At what strain along [001] under uniaxial stress does the mean nearest-neighbour distance of Ti4PtSi3 (Pm) come to 2.512 Å, give or take 0.001 Å? This search answers the question with PBE calculations run in VASP 6.6.1. Runs are available at -3, -1.5, 0, +1.5 and +3 % and at no other settings.

The search opens with a run at -3 %, which gives 2.521 Å. With the first run at a limit of the range and its value too high, the remaining choices all lie on one side. The run at -1.5 % yields 2.516 Å. Fitting a straight line through the last two runs, we expect the target near -0.3 %. The closest setting available is 0 %, and there the result is 2.512 Å. The result is close enough to the target of 2.512 Å, and no further runs are needed.